This section looks for the share of Al replaced by Ga at which the mean nearest-neighbour distance of MgAl2O4 (R3m) is 1.868 Å, within 0.003 Å. All runs use r2SCAN in the unnamed code. The accessible settings are limited to 0, 25, 50, 75 and 100 %, and no intermediate values can be run.

A first run at 50 % yields 1.896 Å. The result lies above the target, but one run cannot tell which way to move. At 100 %, the second run gives 1.931 Å. A straight line through the last two runs reaches the target at about 10 %. The nearest available setting is 0 %, which gives 1.862 Å. Between 0 % and 50 % the target is crossed, so a run at 25 % follows, giving 1.869 Å. Here the result falls within the tolerance, which concludes the search.